Crystals that contain nitrogen: selection by band gap

Task: find which of 10 crystals that contain nitrogen has a band gap of 4.258 eV, within 0.100 eV. Band gap calculated one candidate at a time with PBEsol+D3 in SIESTA.

Candidates with their known mean atomic mass:

| candidate | mean atomic mass (u) |
|---|---|
| MgGeN2 (Pna2_1) | 31.2 |
| ZnSiN2 (R3m) | 30.4 |
| AlN (wurtzite) | 20.5 |
| SiGe3Sn2N8 (Pm) | 42.5 |
| La2AsN (P4/mmm) | 91.7 |
| Si2SnN4 (P2_1/m) | 33.0 |
| InN (wurtzite) | 64.4 |
| SnH5CBr3N2 (Amm2) | 33.6 |
| Ca2MgZnI2N2 (Cmm2) | 56.5 |
| GaN (wurtzite) | 41.9 |

Previous results for crystals that contain nitrogen: higher mean atomic mass, mostly smaller band gap. Used to order the candidates.

The first candidate, ZnSiN2, gives 0.880 eV. This is too low, so the next candidate has a lower mean atomic mass: AlN, with 20.5 u. It gives 4.324 eV. That meets the target of 4.258 eV, so this crystal is the one looked for. Stopped after two runs.